This section describes a search for the share of Cu replaced by Co at which the calculated Debye temperature of Cu (fcc) equals 443 K within 1 K. All runs used MEAM as implemented in LAMMPS. Runs are available at 0, 25, 50, 75 and 100 % and at no other settings.

The first run, at 100 %, gives 472 K. Since the first run was made at an extreme setting and the value obtained was too high, the remaining settings all lie on one side. Of these, 50 % is the next, and it gives 443 K. This meets the target of 443 K: at 50 %, the value is 443 K. In total, two runs were required.